Which of the crystals that contain germanium has the wanted band gap

We search 10 crystals that contain germanium for a band gap of 2.829 eV, with a tolerance of 0.100 eV. Candidates are calculated one by one using r2SCAN+D3(BJ) in the unnamed plane-wave code. Each candidate's mean atomic mass is already available. The table lists it.

| candidate | mean atomic mass (u) |
|---|---|
| GeC (P3m1) | 42.3 |
| AlGa3GeSb2Te (Cm) | 85.0 |
| WSiGe (Cmmm) | 94.9 |
| TiGeO4 (Cmmm) | 30.7 |
| SiGe2SnO8 (P-1) | 35.0 |
| Ge2As2O (Cmc2_1) | 62.2 |
| In2Ge2O7 (C2/m) | 44.3 |
| TiGe2 (Immm) | 64.4 |
| Zr2SiGeO8 (I-4m2) | 34.3 |
| Pd2Ru3Si3Ge2 (Cmmm) | 74.6 |

Within crystals that contain germanium, earlier results show that the band gap is mostly smaller when the mean atomic mass is higher. Candidates are chosen with this in mind.

1. For Ge2As2O, the first candidate, the calculation gives 0.921 eV.
2. This is too low, so the next candidate has a lower mean atomic mass: SiGe2SnO8, with 35.0 u. It gives 2.803 eV.

The search ends with this crystal, which meets the target after two runs.